We want the pressure that brings the minimum direct gap of InB7N8 (Cmm2) to 2.59 eV. A deviation of up to 0.01 eV is accepted. The runs use LDA, in CP2K. The calculations used structures already relaxed with a different method, rev-vdW-DF2. Bear in mind that the runs are limited to 0, 2, 4 and 8 GPa.

Run one, at 0 GPa, returns 2.70 eV.

The first setting was the outermost one available. Its value was too high. So the remaining choices all lie on one side. We try 4 GPa next and obtain 2.63 eV.

A linear estimate from the last two points puts the target near 6.3 GPa. We run at 8 GPa, the closest setting on offer, and get 2.59 eV.

That is close enough to 2.59 eV. The search stops after three runs.